### Screening crystals of space group Pm for a given volume per atom

Candidates: 10 crystals of space group Pm. Wanted: a volume per atom of 32.1 Å³, allowing 0.4 Å³. Each is calculated in turn with rev-vdW-DF2 in VASP 6.6.1.

The mean atomic mass of each candidate is already known:

```
candidate        mean atomic mass (u)
Sn2TeSe2S                       92.50
Pb8TeSe5S2                     140.26
Ga4Ag4Se7S                      80.95
Sc2Ge2Sb2Te3Se5                 89.74
TaWS4                           82.17
Mo4Te4SeS3                      89.11
Ge3SnTeSeS2                     75.91
Cd8TeSe5S2                      92.87
GaIn7Te4Se4                    106.23
Bi3SbTe4Se2                    141.70
```

Within crystals of space group Pm, earlier results suggest that a higher mean atomic mass mostly means a larger volume per atom. Candidates picked with that in mind.

1. Began with Cd8TeSe5S2 and got 23.2 Å³.
2. The value is too low, so the next pick has a higher mean atomic mass. Pb8TeSe5S2, with 140.26 u, gives 29.3 Å³.
3. Since the last result is too low, tried Bi3SbTe4Se2 (a higher mean atomic mass, 141.70 u) and got 32.4 Å³.

This crystal meets the target of 32.1 Å³. Search ended after three runs.